For ZnCd6S7 (I-4m2), the biaxial strain in the (110) plane is changed until the volume per atom comes to 24.15 Å³, within 0.02 Å³. Method: PET-OMat-S+D3(BJ). Program: UPET 0.3.1. Runs are available only at -3, -2, -1 and 0 %.

Starting at -3 % gives 23.84 Å³. The value is too low, and stretching a crystal usually gives it more volume. So -2 % comes next. It gives 24.01 Å³. A straight line through the last two runs reaches the target at about -1.2 %. The nearest setting available is -1 %. It gives 24.16 Å³. This meets the target. At -1 % the value is 24.16 Å³. The search took three runs.

For reference, the table repeats all runs in the order they were carried out.

| strain (%) | volume per atom (Å³) |
|---|---|
| -3 | 23.84 |
| -2 | 24.01 |
| -1 | 24.16 |